This section determines the pressure that gives La3Sc2N5 (C2/m) a lattice parameter a of 11.659 Å, within 0.006 Å, from PBEsol calculations in VASP. The available settings are limited to 0, 1.5, 3 and 6 GPa.

Our starting point is 0 GPa, with a result of 11.784 Å. We know that pressure usually shortens the lattice parameters. As the present value is too high, the search continues with 1.5 GPa and obtains 11.750 Å. The last two runs define a straight line that meets the target at about 5.5 GPa. We therefore calculate at 6 GPa, the nearest option, which gives 11.661 Å. This satisfies the tolerance, and the search concludes.